# Matching a given defect formation energy among zinc vacancies

Among 14 zinc vacancies, the one with a defect formation energy of 4.14 eV, within 0.20 eV, is sought. Candidates are calculated one after another with SevenNet-l3i5, using SevenNet.

The outward shift of the neighbours of each candidate, known from earlier calculations, is listed in the following table.

```
candidate   crystal structure                                                                                       defect  mean outward shift of neighbours (Å)
CaZn2P2                 P-3m1                                                                 Zn vacancy, cell of 29 atoms                                 0.063
BaZnAsF                P4/nmm                                                                 Zn vacancy, cell of 31 atoms                                 0.023
Na2ZnS2                  Ibam                                                                 Zn vacancy, cell of 29 atoms                                 0.193
ZnTe                    I-4m2                        Zn vacancy, +1.6% biaxial strain in the (001) plane, cell of 31 atoms                                -0.247
ZnSiO3                   C2/m                                                                 Zn vacancy, cell of 29 atoms                                 0.104
Zn3Te2Se               Cmc2_1                                                   Zn vacancy (site 1 of 3), cell of 23 atoms                                -0.245
Zn2SiO4                 I-42d                                                                 Zn vacancy, cell of 27 atoms                                 0.114
Zn2Cd2TeS3               Pmm2                                          Zn vacancy (next to 2 S and 2 Te), cell of 31 atoms                                -0.117
ZnSiP2                  I-42d                                                                 Zn vacancy, cell of 31 atoms                                -0.191
Mg3Zn2O5                 C2/m                                                                 Zn vacancy, cell of 29 atoms                                 0.128
Mg5ZnO6                  Amm2                                                                 Zn vacancy, cell of 47 atoms                                 0.163
Zn2SeS                   P3m1  Zn vacancy (next to 1 S and 3 Se), −3% biaxial strain in the (0001) plane, cell of 35 atoms                                -0.260
MgZn5O6                    R3                                                   Zn vacancy (site 3 of 3), cell of 23 atoms                                 0.383
ZnO               zinc blende                                                                 Zn vacancy, cell of 31 atoms                                 0.203
```

Earlier results for zinc vacancies show that a larger outward shift of the neighbours mostly goes with a higher defect formation energy. This tendency guided the choice of candidates.

1. For the first candidate, the Zn vacancy in CaZn2P2, the defect formation energy comes out as 1.42 eV.
2. This result is too low, so a crystal with a larger outward shift of the neighbours is taken next: the Zn vacancy in MgZn5O6, with 0.383 Å. It gives 5.32 eV.
3. The value exceeds the target. The next candidate therefore has a smaller outward shift of the neighbours: the Zn vacancy in ZnO, at 0.203 Å, which gives 5.23 eV.
4. Since the result is too high, the Zn vacancy in ZnSiO3 is chosen next for its smaller outward shift of the neighbours of 0.104 Å. Its calculated value is 4.10 eV.

This crystal is therefore the one sought.